The task is to find the thickness of a film with (11-20) faces that brings the mean nearest-neighbour distance of Si2GeC (R3m) to 2.0016 Å, within 0.0009 Å. Each run is a calculation with PET-OMAD-S in UPET 0.3.1. The calculations are limited to the settings 5, 6.6, 8.3 and 10 Å.

Start with a run at 10 Å. This gives 2.0143 Å.

The first setting lies at the end of the range. Its value is too high. So the search continues on the one side that is left, with 6.6 Å. This gives 2.0019 Å.

The tolerance is met. The search took two runs.